## A search among crystals of the NiAs type for a given Fermi velocity

To identify which of 11 crystals of the NiAs type has a Fermi velocity of 3.84 ×10⁵ m/s, within 0.20 ×10⁵ m/s, candidates are calculated singly with LDA in FLEUR. Prior to these calculations, the structures were relaxed with PBEsol. Each candidate is listed below with its mean atomic mass, which is already known.

| candidate | mean atomic mass (u) |
|---|---|
| NiB | 34.8 |
| NiSb | 90.2 |
| NiBi | 133.8 |
| PtSi | 111.6 |
| NbCu | 78.2 |
| NbAg | 100.4 |
| NiAs | 66.8 |
| CoB | 34.9 |
| InSe | 96.9 |
| CdAu | 154.7 |
| IrSn | 155.5 |

As a guide, earlier data on crystals of the NiAs type show that the Fermi velocity is mostly higher for those whose mean atomic mass is higher. First, CdAu is calculated. Its Fermi velocity is 11.30 ×10⁵ m/s. With the result too high, the search turns to a lower mean atomic mass. CoB, with 34.9 u, gives 5.38 ×10⁵ m/s. Since the value exceeds the target, a crystal with a lower mean atomic mass is chosen next. This is NiB, at 34.8 u, which gives 3.91 ×10⁵ m/s. This crystal therefore meets the criterion, and the search stops after three runs.